# Looking through films that contain antimony for the right electron affinity

To find which of 14 films that contain antimony reaches an electron affinity of 3.457 eV (within 0.030 eV), I calculated candidates one after the other using HSE06 in the unnamed code. For the geometries, I used structures relaxed with PBEsol.

The table below collects the band gap of the candidates from earlier calculations.

\begin{tabular}{lrrr}
\hline
candidate & crystal structure & film & band gap (eV) \\
\hline
Ga3InSb2AsP(010) & Cm & 10.5 Å & 1.2 \\
ScGe2SbTe5(010) & Cm & 11.9 Å & 1.2 \\
Al2SbP(11-20) & R3m & 14.4 Å & 0.9 \\
GaSb(11-20) & wurtzite & 10.8 Å & 1.4 \\
AlGaInSb3(100) & Imm2 & 4.4 Å & 1.5 \\
HfTiCo2Sb2(11-20) & R3m & 6.3 Å & 0.5 \\
Al2Ga3InSb6(10-10) & P31m & 13.1 Å & 1.3 \\
AlIn2Sb2As(100) & Imm2 & 4.4 Å & 1.9 \\
In5Sb2As3(110) & – & 11 Å, Sb at the surface & 1.0 \\
Rh4SbAs3Te4(001) & – & 12 Å, Sb at the surface & 0.6 \\
Al4SbAs3(10-10) & – & 14 Å, Sb at the surface & 1.2 \\
AlGa2SbAs2(11-20) & P3m1 & 8.2 Å & 1.4 \\
Al2GaSb3(11-20) & P3m1 & 10.9 Å & 1.0 \\
AlInSbAs(11-20) & P3m1 & 13.0 Å & 1.4 \\
\hline
\end{tabular}

To choose, I relied on what earlier results show for films that contain antimony: where the band gap is larger, the electron affinity is mostly smaller.

I started with AlGa2SbAs2(11-20), which gave 3.901 eV. That is too high, so the next candidate needed a larger band gap: AlIn2Sb2As(100), with 1.9 eV. It gave 3.449 eV. That matches the target of 3.457 eV, so the search among the crystals ended here after two runs.